Search over biaxial strain in the (001) plane for a target volume per atom of Si2N2O (Cmc2_1)

Goal: a volume per atom of 11.401 Å³ (tolerance 0.030 Å³) for Si2N2O (Cmc2_1), by adjusting the biaxial strain in the (001) plane. Method: PBEsol+D3(BJ) in the unnamed code. In this setup, runs are possible only at -2.4, -1.6, -0.8 and 0 %.

At 0 %, the first result was 11.748 Å³. At this point the result is too high. I know that stretching a crystal usually gives it more volume, so the next setting to try is -1.6 %. It gave 11.395 Å³. The result lies within the tolerance of the target, so no further runs are needed.